### Identification of a crystal with a prescribed electron affinity among films that contain sulfur

Among 11 films that contain sulfur, the one with an electron affinity of 4.217 eV, within 0.070 eV, is sought. The electron affinity is calculated for one candidate at a time with SCAN in VASP 6.6.1. Prior to these calculations, all structures had been relaxed with r2SCAN.

The candidates are listed below together with their band gap, taken from earlier calculations.

```
candidate         crystal structure    film  band gap (eV)
Ag2SO4(010)                    Fddd  14.2 Å            1.6
TlS(101)                     I4/mcm   7.7 Å            1.5
YbS(001)                  rock salt  14.1 Å            2.3
RbKS3(100)                   Cmc2_1  14.7 Å            1.7
CdS(110)                zinc blende   6.2 Å            2.1
Cd2HgTeS2(11-20)               P3m1   6.4 Å            1.5
Cd2HgTe2S(010)                 Imm2   8.9 Å            1.1
AgGaS2(110)                   I-42d   6.1 Å            2.3
SrS(110)                  rock salt   8.5 Å            2.7
ZrSeS(110)                     Imma  10.7 Å            0.9
Cd2HgS3(11-20)                 P3m1   4.1 Å            2.0
```

For films that contain sulfur, a larger band gap has been found in earlier results to go mostly with a smaller electron affinity, and the selection was guided accordingly.

1. The first candidate is CdS(110), for which an electron affinity of 4.028 eV is obtained.
2. This result is too low, so a crystal with a smaller band gap is taken next: Cd2HgS3(11-20), with a band gap of 2.0 eV. It gives 4.027 eV.
3. Contrary to the expected trend, the value for Cd2HgS3(11-20) lies further from the target. This shows that the band gap is not the only relevant factor, and further candidates are calculated. With the result below the target, RbKS3(100) is selected next for its smaller band gap of 1.7 eV. This yields 3.125 eV.
4. The rule of thumb is not followed by RbKS3(100), whose result moved away from the target. Factors other than the band gap therefore play a role, and the search is continued. A crystal with a smaller band gap is required because the result lies below the target. Cd2HgTe2S(010), with a band gap of 1.1 eV, is calculated next and gives 4.259 eV.

This crystal is thus the one sought, and no further candidates were calculated. In total, four runs were made.